Objective: a volume per atom of 17.23 Å³ ± 0.03 Å³ for NaSnN (P6_3mc), reached by adjusting the strain along [0001] under uniaxial stress. Method: PBEsol, run in VASP. Calculations are restricted to the settings -3, -2, -1 and 0 %.

Run 1 at −1 %: 17.18 Å³.

The result so far is too low, and stretching a crystal usually gives it more volume. On that basis the search continues with 0 %, which returns 17.32 Å³. No available setting meets the target. Settings −1 % and 0 % are adjacent and bracket 17.23 Å³, yet both miss it by more than the tolerance. Closest result: −1 %, with 17.18 Å³. A straight line between the two results crosses the target near −0.6 %.